The aim is to find, among 8 crystals that contain zinc, one with a maximum zone-centre phonon frequency without LO shift of 879 cm⁻¹ (tolerance 20 cm⁻¹). Candidates are calculated one by one using SevenNet-0 in SevenNet 0.13.0. The table below lists the volume per atom of each candidate, taken from earlier calculations.

<table>
<tr><th>candidate</th><th>structure</th><th>volume per atom (Å³)</th></tr>
<tr><td>Zn3TeS2</td><td>P3m1</td><td>23.17</td></tr>
<tr><td>MgZnHg2Te4</td><td>Pmm2</td><td>34.35</td></tr>
<tr><td>HfZnSb</td><td>half-Heusler</td><td>24.57</td></tr>
<tr><td>Mg3Zn4CdO8</td><td>Pm</td><td>12.84</td></tr>
<tr><td>ZnAg2SiS4</td><td>I-42m</td><td>21.35</td></tr>
<tr><td>ZnSiO3</td><td>C2/m</td><td>9.79</td></tr>
<tr><td>HfZn2GeO6</td><td>R3</td><td>10.85</td></tr>
<tr><td>Zn3CdO4</td><td>Imm2</td><td>12.97</td></tr>
</table>

The choice was guided by earlier results for crystals that contain zinc: where the volume per atom is larger, the maximum zone-centre phonon frequency without LO shift is mostly lower. A first calculation for MgZnHg2Te4 returns 231 cm⁻¹. Too low. Moving to a smaller volume per atom, the search takes Zn3CdO4, at 12.97 Å³, which returns 552 cm⁻¹. As the result falls short of the target, the next candidate has a smaller volume per atom. ZnSiO3 (9.79 Å³) yields 893 cm⁻¹. As this is close enough to the target of 879 cm⁻¹, no further crystals were examined.